At which share of Ge replaced by Pb does the maximum atomic spin moment of FeGe (P6/mmm) reach 2.211 μB, to within 0.050 μB? We answer this with v2-sregTM calculations in VASP. We took the structures as relaxed with PBEsol and did not relax them again. We can run the calculations at 0, 33.3, 66.7 and 100 %, and at no other settings.

At 33.3 %, the first result is 1.820 μB. The value is below the target. Since one run gives no direction, we try 100 % next, which gives 2.420 μB. A straight line through the last two runs reaches the target at about 77 %. The nearest available setting is 66.7 %, which gives 2.223 μB. That is within the tolerance, which ends the search after three runs.